This entry documents a search for the number of layers at which Ga2SeS (P-3m1) attains a band gap of 2.333 eV (tolerance 0.050 eV), using PBEsol+D3(BJ) in GPAW 26.7.0. Results exist for the settings 1, 2, 3 and 4 layers only. Intermediate settings were not computed.

Starting at 2 layers, the value obtained is 1.839 eV.
The result lies below the target. To establish the direction, a second calculation is performed at 1 layer, which yields 2.349 eV.
With this result the target of 2.333 eV is met within the tolerance, and the search ends.